Among 13 crystals that contain potassium, I looked for a formation energy of -1.631 eV/atom to within 0.100 eV/atom, calculating one candidate at a time with LDA in SIESTA.

Before choosing, it helps to look at the mean nearest-neighbour distance of the candidates, which earlier calculations have already supplied. The table below gathers them.

| candidate | structure | mean nearest-neighbour distance (Å) |
|---|---|---|
| K2BaS2 | P-3m1 | 3.039 |
| K2ZnPbAs2 | P-6m2 | 2.946 |
| K2TaBiO6 | P4/mmm | 2.167 |
| KBaInP2 | P-4m2 | 2.987 |
| KYNb2O6 | I-42m | 2.102 |
| KTaO2 | P6_3/mmc | 2.232 |
| KCuAs | P6_3/mmc | 2.673 |
| K4Mg4Sb3As | I4mm | 3.017 |
| K4SiSnO6 | P2_1/m | 2.059 |
| K2BrCl | R-3m | 3.093 |
| KGaSeO | Pmm2 | 2.199 |
| KMgF3 | cubic perovskite | 2.119 |
| KTiSn2O6 | Amm2 | 1.994 |

Earlier results offer a useful hint for crystals that contain potassium. Those with a larger mean nearest-neighbour distance mostly also have a higher formation energy, so I chose with that in mind.

1. First up is KCuAs, with a formation energy of -0.158 eV/atom.
2. Since the value is too high, I chose KYNb2O6, with a mean nearest-neighbour distance of 2.102 Å, which is smaller. The result is -3.137 eV/atom.
3. The result is below the target, so I picked KGaSeO, whose mean nearest-neighbour distance is larger at 2.199 Å. It gives -1.307 eV/atom.
4. A linear estimate points to a mean nearest-neighbour distance of roughly 2.182 Å. Among the remaining crystals, K2TaBiO6 is closest at 2.167 Å, and its result is -2.210 eV/atom.

The window I ended up with runs from 2.167 Å to 2.199 Å. That is where the mean nearest-neighbour distance of the crystal I wanted ought to fall, given the rule I followed and the numbers from four runs. But none of the candidates I had yet to try has a mean nearest-neighbour distance inside it. The closest was KGaSeO, at -1.307 eV/atom.